We set out to find which of 13 sheets that contain arsenic has an electron affinity of 4.164 eV, within 0.070 eV, calculating the electron affinity with r2SCAN+D3(BJ) in GPAW for one candidate at a time.

Earlier calculations have already given the band gap for every candidate, and these values are collected in the following table.

```json
[
  {"candidate": "As2Te3", "form": "single layer", "band gap (eV)": 0.7},
  {"candidate": "As2S3", "form": "2 layers", "band gap (eV)": 2.3},
  {"candidate": "GeAs", "form": "single layer", "band gap (eV)": 1.8},
  {"candidate": "As2Se3", "form": "3 layers", "band gap (eV)": 1.8},
  {"candidate": "As2O3", "form": "2 layers", "band gap (eV)": 4.2},
  {"candidate": "GeAsSe", "form": "single layer", "band gap (eV)": 2.3},
  {"candidate": "B2AsN", "form": "2 layers", "band gap (eV)": 1.8},
  {"candidate": "SbAsI6", "form": "single layer", "band gap (eV)": 2.3},
  {"candidate": "AsPTe3", "form": "2 layers", "band gap (eV)": 0.5},
  {"candidate": "AsPO4", "form": "2 layers", "band gap (eV)": 4.8},
  {"candidate": "Ge3As2P", "form": "2 layers", "band gap (eV)": 1.2},
  {"candidate": "SbAsO4", "form": "2 layers", "band gap (eV)": 4.0},
  {"candidate": "TiZnAs2S8", "form": "2 layers", "band gap (eV)": 0.6}
]
```

Earlier results for sheets that contain arsenic show that those with a larger band gap mostly have a smaller electron affinity, and this was used to guide the choice of candidates. The search opened with As2S3, which gave 3.782 eV. That was lower than wanted, so the search continued with GeAs, which has a smaller band gap at 1.8 eV. Its result was 3.689 eV. With GeAs, the result moved away from the target instead of toward it, a reminder that the band gap does not decide everything. The search continued. As that fell short of the target, As2Te3 followed, a crystal with a smaller band gap (0.7 eV), and it gave 4.139 eV. With this result the sought crystal had been found, and no further candidates were examined.